A crystal with a lattice parameter a of 8.994 Å, within 0.050 Å, was searched for among 9 crystals with the spinel structure. To this end, the lattice parameter a was computed with VASP, using PBE, for one candidate at a time.

The mean atomic mass of each candidate, which is already known, is listed in the following table.

| candidate | mean atomic mass (u) |
|---|---|
| SrTi2O4 | 35.3 |
| ZnAl2O4 | 26.2 |
| HfPd2N4 | 63.9 |
| Hf2TaN4 | 84.9 |
| In2CdO4 | 58.0 |
| SnBi2O4 | 85.8 |
| FeAl2O4 | 24.8 |
| ZnGa2O4 | 38.4 |
| FePb2O4 | 76.3 |

For crystals with the spinel structure, earlier results indicate that the lattice parameter a is mostly larger when the mean atomic mass is higher. This relation was applied in selecting the candidates.

Initially, ZnGa2O4 was calculated, and its lattice parameter a was found to be 8.462 Å. The result lay below the target. Accordingly, a candidate with a higher mean atomic mass was selected, namely HfPd2N4 (63.9 u), which gave 8.755 Å. Fitting a straight line to the last two results pointed to a mean atomic mass of about 84.7 u. Next was Hf2TaN4, with 84.9 u, the nearest available. Result: 8.961 Å. With this value, the crystal sought was found, and no further candidates were examined.